### Selecting from crystals that contain strontium by density

Among 11 crystals that contain strontium, one with a density of 9.97 g/cm³ (tolerance 0.20 g/cm³) is sought. Candidates are calculated one after the other with PET-OMAD-S in UPET 0.3.1. For all candidates, the mean atomic mass is known in advance. The values are as follows.

```
candidate   structure  mean atomic mass (u)
BaSrHf2O6      P4/mmm                 67.79
Sr2RuH6         Fm-3m                 31.37
Sr2TaInO6       Fm-3m                 56.70
SrAgSF         P4/nmm                 61.64
Sr5Al9           R-3m                 48.64
Sr2CdHg4Sn       R-3m                151.09
Sr3PbSe4        Pm-3m                 98.24
SrAgP        P6_3/mmc                 75.49
SrSi2          P6/mmm                 47.93
Sr2ZrO4        I4/mmm                 47.21
Sr2MgWO6         I4/m                 47.94
```

Earlier results for crystals that contain strontium show that those with a higher mean atomic mass mostly have a higher density. This guides the choice of the next candidate. We start with SrAgP, which gives 5.57 g/cm³. This is too low, so a crystal with a higher mean atomic mass is next: Sr2CdHg4Sn, whose mean atomic mass is 151.09 u. It gives 9.88 g/cm³. Since this is within the tolerance of the target, no further crystals need to be examined.